Using GFN1-xTB in tblite, we calculate the bulk modulus of 9 crystals that contain antimony one by one until a value of 64.45 GPa, within 0.40 GPa, is found.

Values of mean nearest-neighbour distance for all candidates, known from earlier calculations, are collected in the table below.

```
candidate     structure  mean nearest-neighbour distance (Å)
Ga3SbAs3P            Pm                                 2.47
Al2Ga2SbAs3          Cm                                 2.46
AlGa3SbP3          Pmm2                                 2.44
B3SbAs2N2          P3m1                                 1.76
Al2Ga2SbAsP2        P-4                                 2.42
AlGa5SbAs5         P3m1                                 2.49
Al12SbAsP10        Amm2                                 2.39
Ga4SbAs3           Pmm2                                 2.52
Ga4SbAs2P          Pmm2                                 2.49
```

The choice of candidates follows a trend from earlier results for crystals that contain antimony: a larger mean nearest-neighbour distance mostly comes with a lower bulk modulus.

The first candidate is AlGa5SbAs5, with a calculated bulk modulus of 57.55 GPa. This is below the target, so a crystal with a smaller mean nearest-neighbour distance is next: Al2Ga2SbAsP2, with 2.42 Å. It gives 64.24 GPa. The search is thus complete after two runs, with this crystal as the result.